Which of 8 crystals that contain carbon has a bulk modulus of 201.86 GPa, within 2.00 GPa? Candidates were calculated one after another with PET-OMAD-S+D3(BJ) in UPET.

For each candidate, the table below lists the mean nearest-neighbour distance from earlier calculations.

| candidate | mean nearest-neighbour distance (Å) |
|---|---|
| Si7SnC8 (R3m) | 1.88 |
| SiSnC2 (P6_3mc) | 1.94 |
| Si5SnC6 (P3m1) | 1.89 |
| ZrSiC2 (R3m) | 1.96 |
| Si7SnC8 (Pm) | 1.88 |
| Si5GeC6 (P3m1) | 1.88 |
| Si5PbC6 (P3m1) | 1.90 |
| TiSi3C4 (R3m) | 1.89 |

Guided by earlier results for crystals that contain carbon, candidates were chosen on the basis that a larger mean nearest-neighbour distance mostly goes with a lower bulk modulus among them. We began with Si5PbC6, whose bulk modulus comes out as 195.66 GPa. Being too low, the value calls for a smaller mean nearest-neighbour distance. For Si5SnC6, with 1.89 Å, the result is 202.37 GPa. This crystal is therefore the one sought, and the search ended after two runs.